The search is for a crystal among 11 crystals that contain tin whose density is 3.74 g/cm³ within 0.20 g/cm³. Calculations with AM05 in Quantum ESPRESSO are done for one candidate at a time. The mean atomic mass is already known for every candidate and is listed below.

| candidate | structure | mean atomic mass (u) |
|---|---|---|
| Ba2TiSnO6 | Fm-3m | 53.72 |
| SnPbTe2 | R-3m | 145.28 |
| Ca3SnO | Pm-3m | 50.99 |
| SnO2 | P6_222 | 50.24 |
| SiSn | zinc blende | 73.40 |
| SnO2 | rutile | 50.24 |
| Ba2ZrSnO6 | Fm-3m | 58.06 |
| HfSnO4 | P-4m2 | 60.20 |
| ZrSnS4 | Cmmm | 56.36 |
| SnPbSe2 | R-3m | 120.96 |
| Au2PdSn | P-6m2 | 154.77 |

Among crystals that contain tin, mean atomic mass and density mostly rise together according to earlier results. This trend was used to pick the next candidate. The first candidate is Au2PdSn, for which a density of 12.70 g/cm³ is obtained. Too high a value is obtained, so the search moves to a lower mean atomic mass. SnO2 (P6_222), at 50.24 u, gives 3.66 g/cm³. The search therefore stops here, since this is the crystal that was sought.